Goal of this search: a volume per atom of 10.817 Å³ for Si5GeN8 (Pm), with a tolerance of 0.020 Å³. The setting varied is biaxial strain in the (001) plane. Calculations use PBE in Quantum ESPRESSO. Each run must use one of the listed settings. These are -1.5, -0.75, 0, +0.75 and +1.5 %.

At 0 %, the first run gives 10.965 Å³. We know that stretching a crystal usually gives it more volume. The current value is too high. This points to -1.5 % as the next setting. The result is 10.753 Å³.

Draw a straight line through the last two results. It hits the target at about -1.05 %. We run the nearest setting, -0.75 %, and get 10.859 Å³. At this point the search stops. Neither -1.5 % nor -0.75 % is within the tolerance, although 10.817 Å³ lies between their results. The two are neighbours. Closest is -0.75 %, with 10.859 Å³. Interpolating linearly gives about -1.05 % for the target.